For MgGeO3 (Cmcm), the aim is to find the biaxial strain in the (100) plane at which the band gap comes to 4.20 eV, within 0.01 eV, using MVS calculations in VASP 6.6.1. Relaxed structures were taken from a prior step with r2SCAN. Within this work, runs are possible at -1, -0.5, 0, +0.5 and +1 % and at no other settings.

The first run, at +0.5 %, gives 4.09 eV.

One run does not reveal in which direction a higher value lies, so a second run is made at −0.5 %. The result is 4.20 eV.

Since this result is close enough to the target of 4.20 eV, the search ends.